Looking through crystals that contain germanium for a crystal with a given minimum direct gap

This search asks which of 14 crystals that contain germanium reaches a minimum direct gap of 2.9 eV, within 0.1 eV. The minimum direct gap is computed for a single candidate at each step, with SCAN in VASP. We took structures that had already been relaxed with PBEsol. The table below gives the known mean atomic mass of each candidate.

```
candidate	structure	mean atomic mass (u)
Si7Ge	P-4m2	34
Si6Ge7Sn	R3	57
Si2Ge3SnN8	Pm	36
Si4GeSn	Imm2	51
SiGe3O8	Cmmm	31
TiGeO4	Cmmm	31
MgZnGe2O4	P3m1	37
Si5GeC6	P3m1	24
SiGeSnO6	P2	35
SiGeSn2O8	Pm	39
GeO2	Pbcn	35
Si5GeN8	Pm	23
SiGePb2O8	Pm	54
SiGe3O8	P2/m	31
```

Earlier results for crystals that contain germanium show that those with a higher mean atomic mass mostly have a smaller minimum direct gap. We use this to guide the choice. First up is SiGeSn2O8. Its minimum direct gap is 2.1 eV. The value falls short, so we look for a lower mean atomic mass. SiGe3O8 (Cmmm) has 31 u and gives 2.9 eV. With this result within the tolerance, we have found our crystal after two runs in total.